Screening crystals of two elements for a chosen elastic constant C12

Among 12 crystals of two elements, I want the one whose elastic constant C12 comes to 49.2 GPa within 4.0 GPa. The elastic constant C12 is calculated with revPBE+D3(BJ) in CP2K 2026.2, candidate by candidate. The mean nearest-neighbour distance of every candidate is known from earlier calculations. I list them here.

| candidate | structure | mean nearest-neighbour distance (Å) |
|---|---|---|
| AlP | rock salt | 2.4764 |
| GaAs | zinc blende | 2.4485 |
| CdSe | zinc blende | 2.6408 |
| CdS | zinc blende | 2.5314 |
| InTe | P6_3/mmc | 2.8202 |
| BN | wurtzite | 1.5538 |
| CdTe | zinc blende | 2.8096 |
| AlN | wurtzite | 1.8738 |
| Bi2Te3 | R-3m | 3.0969 |
| AgSe3 | Im-3m | 2.7278 |
| InN | wurtzite | 2.1752 |
| LuB2 | P6/mmm | 2.0923 |

My choice follows earlier results for crystals of two elements, in which a larger mean nearest-neighbour distance mostly came with a lower elastic constant C12. First candidate: CdS. Its elastic constant C12 comes out as 55.2 GPa. That is above the target. I move to a larger mean nearest-neighbour distance and take CdSe (2.6408 Å), which gives 47.8 GPa. That is the one. I stop here.